# Screening films with (110) faces that contain oxygen for a target ionisation energy

The target is an ionisation energy of 6.5 eV, within 0.2 eV. There are 9 films with (110) faces that contain oxygen to choose from. Each is calculated in turn with r2SCAN in VASP. The structures used here were relaxed with PBEsol before these calculations were made. We start from known values of the band gap. Earlier calculations give them for all candidates, as listed below.

| candidate | crystal structure | film | band gap (eV) |
|---|---|---|---|
| MgO(110) | rock salt | 8.9 Å | 2.6 |
| ZrO2(110) | I4_1/amd | 8.5 Å | 4.1 |
| Lu2Si2O7(110) | C2/m | 15.8 Å | 4.8 |
| CaSO4(110) | F-43m | 6.0 Å | 5.9 |
| BaSrO2(110) | P4/mmm | 10.7 Å | 2.4 |
| Ta2O5(110) | Cmmm | 11.1 Å | 2.8 |
| KTi2AlO6(110) | Amm2 | 6.4 Å | 0.7 |
| SnO2(110) | rutile | 10.1 Å | 1.1 |
| HfSiO4(110) | I4_1/amd | 9.3 Å | 5.1 |

Earlier results for films with (110) faces that contain oxygen show a trend. Those with a larger band gap mostly have a higher ionisation energy. We use this to guide the choice.

The search begins with CaSO4(110). Its ionisation energy is 7.8 eV. The value exceeds the target. Lu2Si2O7(110), whose band gap is smaller at 4.8 eV, is calculated next. It gives 7.0 eV. A linear estimate from the last two results gives a band gap of about 4.1 eV. The closest remaining candidate is ZrO2(110), at 4.1 eV. It gives 6.6 eV. The value fits the target within the tolerance. The search ends after three runs.